It is to be found which of 12 crystals of four elements reaches an effective hole mass of 0.49 mₑ to within 0.06 mₑ. For this, LDA calculations in PySCF are run on one candidate at a time. Relaxation of the crystal structures was carried out earlier with PBEsol. The following table lists the band gap of the candidates, taken from earlier calculations.

```
candidate,structure,band gap (eV)
Al2InAsP2,P3m1,1.3
Al2B2AsP3,Amm2,0.4
Cs2AgAsCl6,Fm-3m,0.9
YAl2GaN4,P-42m,1.9
Al3GaSb2As2,P-4m2,0.7
Al2InSb2As,I-4m2,0.4
Li2NbBiO6,R-3,1.3
TlPbI2Br,P4/mmm,0.9
ZrTiPb2O6,P4mm,1.7
Al2GaInN4,P-42m,2.0
TlPbI2Br,P2_1/m,1.5
Ca2AlSbO6,Fm-3m,2.4
```

The selection is guided by a trend seen in earlier results for crystals of four elements: where the band gap is larger, the effective hole mass is mostly larger as well.

A first calculation was made for Al2InAsP2, giving 0.24 mₑ.

To bring the result up, a candidate with a larger band gap is needed. The next calculation is for TlPbI2Br (P2_1/m), with a band gap of 1.5 eV, and gives 0.33 mₑ.

According to a straight line through the last two results, a band gap of about 1.9 eV is needed. The nearest remaining candidate, YAl2GaN4 (1.9 eV), gave 1.59 mₑ.

A straight line through the last two results puts the target at a band gap of about 1.6 eV. Of the remaining candidates, ZrTiPb2O6 comes nearest (1.7 eV), and it gave 0.49 mₑ.

With this result, the crystal sought is identified, and the search is stopped.